Calculations with DD-RSH-CAM in VASP were used to find the share of Ti replaced by Si giving BaTiO3 (R3m) a maximum gap near the Fermi level of 5.790 eV, within 0.030 eV. Relaxation of the structures had been done with HSE06, ahead of the calculations listed here. Runs were possible only at the following settings: 0, 7.14, 11.11 and 25 %.

The search began at 0 %, which gave 5.261 eV. After the first run at an extreme setting gave a value that was too low, the search was limited to settings on one side. The result for 11.11 % was 5.276 eV. The right way, but not far enough: a run at 25 %, further along, gave 5.793 eV. The value lay within the tolerance, which ended the search.